Finding the share of Mg replaced by Ca at which Mg2Ge (antifluorite) reaches a set density

This search finds the share of Mg replaced by Ca that gives Mg2Ge (antifluorite) a density of 3.002 g/cm³, within 0.020 g/cm³. Each run is a PBEsol calculation in VASP. Calculations are available only at 0, 12.5, 50, 75 and 100 %.

The first run, at 75 %, gives 2.849 g/cm³. The value lies below the target. With one point the direction is unknown, so a second run follows at 50 %, giving 3.009 g/cm³. The result lies close enough to 3.002 g/cm³, within the tolerance, and the search is complete.